This record follows a search for the shear strain between [100] and [001] that brings the band gap of BeTeO4 (I-4) to 5.597 eV, within 0.005 eV. All runs used GLLB-SC in GPAW. Before these calculations, all structures had been relaxed with r2SCAN. Results can be looked up for the settings 0, +1.8, +3.6 and +5.4 %, but not for any intermediate setting.

The search begins with a run at 0 %. The result is 5.619 eV. The first run was made at an extreme setting, and the result was above the target. Only one side of the range is left to try. With +1.8 % the value is 5.595 eV. This is within the tolerance, so the search stops here. Interpolation between the runs places an exact 5.597 eV at about +1.65 %.